Here I look among 11 crystals of space group P3m1 for one with a mean nearest-neighbour distance of 2.09 Å within 0.02 Å, calculating each candidate in turn with SevenNet-l3i5 in SevenNet 0.13.0.

I use the known mean atomic mass of the candidates, given in the following table.

```
candidate  mean atomic mass (u)
MgZn2CuO4                  35.3
ScAlBN3                    20.8
B3SbAs2                    50.7
Si4SnC5                    29.1
In2CoSn                   101.8
HfCr2CN2                   53.8
AlGaInN3                   42.3
MnZnS2                     46.1
GeSnPbC                   102.6
HfSi2C3                    45.1
ZrHfCO                     74.4
```

In earlier results for crystals of space group P3m1, the mean nearest-neighbour distance is mostly larger when the mean atomic mass is higher. This tells me which candidate to try.

I begin with GeSnPbC and get a mean nearest-neighbour distance of 2.40 Å.

The result is above the target. Next I try ZrHfCO, whose mean atomic mass is lower (74.4 u), and obtain 2.30 Å.

To bring the value down I need a lower mean atomic mass, so I calculate B3SbAs2 (50.7 u) and find 2.10 Å.

That matches the target of 2.09 Å within the tolerance, so I stop here.